Picking a crystal from the crystals that contain aluminium by its volume per atom

I am searching 12 crystals that contain aluminium for a volume per atom of 17.076 Å³, within 0.400 Å³, calculating one candidate at a time with PBEsol in VASP.

Known beforehand for all candidates: the mean atomic mass, as follows.

\begin{tabular}{lr}
\hline
candidate & mean atomic mass (u) \\
\hline
Al2GaIn2P5 (Imm2) & 50.82 \\
ScAlAg2 (Heusler) & 71.92 \\
La2AlGaO6 (P4/mcc) & 47.05 \\
Al3Ga3In2N8 (Pm) & 39.49 \\
Al2InN3 (P3m1) & 35.13 \\
ScAl2InS6 (R3) & 40.61 \\
Al7GaN8 (P3m1) & 23.17 \\
AlIn2BSb2As2 (Amm2) & 82.60 \\
Al2CoAg (Heusler) & 55.19 \\
Mn3Al (I4/mmm) & 47.95 \\
Ta3AlCo6Ir2 (Cm) & 108.99 \\
Al3CoNi2 (P2/m) & 42.88 \\
\hline
\end{tabular}

From what I have seen before for crystals that contain aluminium, the mean atomic mass and the volume per atom tend to rise together. I pick candidates on that basis.

Starting with Mn3Al, I get a volume per atom of 11.911 Å³. Too low. I moved to ScAlAg2, whose mean atomic mass is higher (71.92 u), and got 17.253 Å³. ScAlAg2 meets the target with 17.253 Å³, after two runs.